Which of 13 crystals that contain gallium has a Young's modulus of 132.24 GPa, within 8.00 GPa? We calculate the Young's modulus for one candidate at a time, with PBE in VASP. Earlier calculations give the volume per atom of each candidate. The table lists them.

```
candidate,structure,volume per atom (Å³)
GaAlSb2,R3m,30.142
AlGaSbP,Pmm2,25.194
Ti2GaCuO6,R3,10.478
Hf2AlGa,Cmmm,18.622
Al2GaAsN2,Imm2,14.093
GaP,Pa-3,19.182
LaYGa2O6,P-3m1,13.588
Al4GaN5,C2/m,8.694
AlGaAg2Te4,I-4,31.532
AlGaSbP,R3m,25.474
ScGa2InO6,P-3m1,11.696
GaIn2P3,P3m1,24.573
Sc3AlGa2N6,C2/m,10.436
```

Among crystals that contain gallium, a larger volume per atom mostly goes with a lower Young's modulus, as earlier results show. This guides our next pick. The search begins with AlGaSbP (R3m), at a Young's modulus of 92.03 GPa. Too low. GaIn2P3 has a smaller volume per atom, 24.573 Å³. Its result is 89.39 GPa. GaIn2P3 breaks the rule of thumb. Its result moves away from the target. The volume per atom alone does not decide. We continue. We need a higher value, so we move to a smaller volume per atom. GaP has 19.182 Å³ and gives 130.37 GPa. That matches the target of 132.24 GPa, and we stop here after three runs.